Matching a target minimum direct gap among crystals of space group Cmmm

Using HSE06@PBE in GPAW 26.7.0, we calculate the minimum direct gap of 13 crystals of space group Cmmm one after another until one reaches 4.15 eV within 0.20 eV. A relaxation with PBEsol provides the crystal structures used here. Each candidate's mean atomic mass, known in advance, appears in the table below.

| candidate | mean atomic mass (u) |
|---|---|
| ZrSiGe2O8 | 32.71 |
| NbSbO4 | 46.44 |
| Li6ICl5 | 28.82 |
| Si3SnO8 | 27.58 |
| HfSnO4 | 60.20 |
| BaCaZr2O6 | 45.59 |
| LaNbO4 | 49.30 |
| TlBiI4 | 153.49 |
| K6ICl5 | 44.89 |
| BaSrZr2O6 | 50.34 |
| Na6ICl5 | 36.84 |
| Sr3Zr2HfO9 | 51.19 |
| KAlF4 | 23.68 |

Among crystals of space group Cmmm, a higher mean atomic mass mostly goes with a smaller minimum direct gap in earlier results. We use this trend to choose the next candidate.

The first candidate, Na6ICl5, gives 5.70 eV.

The value exceeds the target, and we choose HfSnO4, whose mean atomic mass is higher at 60.20 u. It gives 4.18 eV.

With this result, the search finds the crystal that matches the target of 4.15 eV.